Which of these 13 crystals of four elements has a maximum zone-centre phonon frequency without LO shift of 353.0 cm⁻¹, within 30.0 cm⁻¹? I calculate the maximum zone-centre phonon frequency without LO shift one candidate at a time, with PET-OMat-S in UPET 0.3.1. I start from the volumes per atom calculated earlier for each candidate.

\begin{tabular}{lr}
\hline
candidate & volume per atom (Å³) \\
\hline
MnCoNi3Pd3 (P4mm) & 12.94 \\
Mg3Zn2Cd3Te8 (Pm) & 33.92 \\
AgSn2Bi2Sb (P-6m2) & 28.12 \\
LaSc2FeO6 (R3) & 12.70 \\
Ba2TiSnO6 (P4/mmm) & 13.91 \\
CaTiMn4Si4 (C2/m) & 14.75 \\
Cs2GePbI6 (P4/mmm) & 48.09 \\
Fe6Co6NiPt (P4mm) & 11.74 \\
AlBAsN (P3m1) & 12.68 \\
Zn2Cd3TeS4 (I-4m2) & 25.37 \\
ZnNiC2O6 (R-3) & 9.57 \\
Li2InPTe (P4/mmm) & 21.95 \\
Nb2VMoSi8 (P4/mmm) & 14.03 \\
\hline
\end{tabular}

Among crystals of four elements, a larger volume per atom has mostly gone with a lower maximum zone-centre phonon frequency without LO shift in earlier results. This guides my choice.

Ba2TiSnO6 comes first. It gives 689.2 cm⁻¹. The result is above the target, so the next pick has a larger volume per atom. That is Li2InPTe, with 21.95 Å³, and it gives 432.4 cm⁻¹. A linear estimate gives a volume per atom of about 24.44 Å³. Among the remaining candidates, Zn2Cd3TeS4 is closest with 25.37 Å³. It gives 282.5 cm⁻¹. The search did not find the crystal. I expect its volume per atom to be between 21.95 Å³ and 25.37 Å³, given the results so far and the rule that guided the search. No untried candidate lies in that window. The nearest was Zn2Cd3TeS4, at 282.5 cm⁻¹.